Here we search 9 crystals of space group Pm that contain arsenic for a mean nearest-neighbour distance of 2.600 Å, allowing 0.030 Å. The calculations use r2SCAN in the unnamed code and treat one candidate at a time. Each candidate comes with a known mean atomic mass, listed here.

| candidate | mean atomic mass (u) |
|---|---|
| AlGa2InAs4 | 73 |
| Zr2AsP3S12 | 41 |
| Ga2AsP | 61 |
| In2AsP | 84 |
| Zr2SbAs3S12 | 51 |
| TaNbAs2O10 | 42 |
| Ta2NbAsO10 | 49 |
| Ga4Sb2AsP | 79 |
| AlInBiAs | 106 |

In earlier results for crystals of space group Pm that contain arsenic, crystals whose mean atomic mass is higher mostly have a mean nearest-neighbour distance that is larger. This gives us a reasonable order in which to try the candidates.

We begin with Ga2AsP, which gives 2.388 Å. This is too low, so we turn to a crystal with a higher mean atomic mass: Ga4Sb2AsP, whose mean atomic mass is 79 u. It gives 2.466 Å. The result is below the target. We therefore choose a candidate with a higher mean atomic mass, namely In2AsP at 84 u, and obtain 2.585 Å. With 2.585 Å, In2AsP meets the target of 2.600 Å. In total, three runs were needed.